Target: a band gap of 4.39 eV ± 0.20 eV, sought among 16 crystals that contain tungsten. Each candidate is a separate HSE06 calculation in VASP.

The table below lists the mean nearest-neighbour distance of each candidate, taken from earlier calculations.

```
candidate         mean nearest-neighbour distance (Å)
Ta3WC4 (Pm-3m)                                  2.210
W3MoO12 (I4mm)                                  1.805
Ag2WO4 (spinel)                                 1.994
Sc3In3WO12 (R3)                                 2.003
Sc3Al3WO12 (R3)                                 1.898
Ag4WMoO8 (F-43m)                                1.985
AlWO4 (C2/m)                                    1.898
PtW3 (Pm-3n)                                    2.570
WO3 (ReO3 type)                                 1.895
CdWS4 (I4_1/a)                                  2.251
Sc3Ga3WO12 (R3)                                 1.925
WSi2 (I4/mmm)                                   2.578
CaWS4 (I4_1/a)                                  2.315
Al3W (I4/mmm)                                   2.691
SrWO4 (I4_1/a)                                  1.920
WO3 (P4/nmm)                                    1.816
```

Among crystals that contain tungsten, a larger mean nearest-neighbour distance has mostly gone with a smaller band gap in earlier results. The search used this as a guide.

First candidate: SrWO4, 6.09 eV.

To bring the value down, a candidate with a larger mean nearest-neighbour distance is needed. Ta3WC4, whose mean nearest-neighbour distance is 2.210 Å, gives 0.00 eV.

Draw a straight line through the last two results. It reaches the target near a mean nearest-neighbour distance of 2.001 Å. The closest remaining candidate is Sc3In3WO12 (2.003 Å), and it gives 4.48 eV.

That matches 4.39 eV closely enough, so the search stops after three runs.